### Finding the biaxial strain in the (001) plane for a set band gap in TaTlO4 (Cmc2_1)

At which biaxial strain in the (001) plane does the band gap of TaTlO4 (Cmc2_1) come to 0.771 eV, within 0.020 eV? Calculations with PBE in GPAW answer this. Only the settings -1.6, -0.8, 0, +0.8 and +1.6 % are available for this search.

The first run, at 0 %, gives 0.863 eV. That exceeds the target. To learn which way to go, a second run at -0.8 % follows and returns 0.948 eV. A straight line through the last two runs reaches the target at about +0.87 %. The nearest available setting is +0.8 %, and it gives 0.781 eV. This lies within the tolerance, so the search stops here.